Using PET-OMat-S in UPET 0.3.1, we look for the share of Hf replaced by Ti at which the volume per atom of Hf4ZnAu (C2/m) equals 18.451 Å³ to within 0.200 Å³. Keep in mind that calculations are available only at 0, 25, 50, 75 and 100 %, so the answer has to be one of these settings.

At 75 %, the first calculation yields 17.720 Å³. Since the result lies below the target and a single run shows no trend, we add a run at 25 %. It gives 19.333 Å³.

The linear estimate through the last two runs is about 52 %. At 50 %, the nearest setting available, the result is 18.478 Å³. That is within the tolerance, which ends the search after three runs.